For HfPtSi (half-Heusler), we search for the strain along [001] under uniaxial stress that gives a minimum direct gap of 1.969 eV within 0.007 eV. The calculations use PBEsol in FLEUR. Before these calculations, the crystal structures are relaxed with PBE. The available settings are 0, +1, +2 and +3 %, and no others.

Our first run uses +1 % and returns 2.071 eV. The value is too high. With only one run we cannot tell the direction, so we try +3 % as well and obtain 1.965 eV.

With this value inside the tolerance, no further run is needed. An interpolation between the runs places exactly 1.969 eV at about +2.92 %.